Our aim is to find the biaxial strain in the (0001) plane at which CoAgO2 (P6_3/mmc) has a density of 7.203 g/cm³, within 0.010 g/cm³. To this end we carry out a series of PBE+U calculations in VASP 6.6.1. We should keep in mind that runs are possible only at 0, +0.75, +1.5 and +2.25 %.

Starting at 0 %, we obtain 7.376 g/cm³. We know that stretching a crystal usually lowers its density. With the current value too high, this points us toward +1.5 %, and the run there gives 7.208 g/cm³. That falls within the tolerance, so no further runs are needed, and the search is complete after two runs.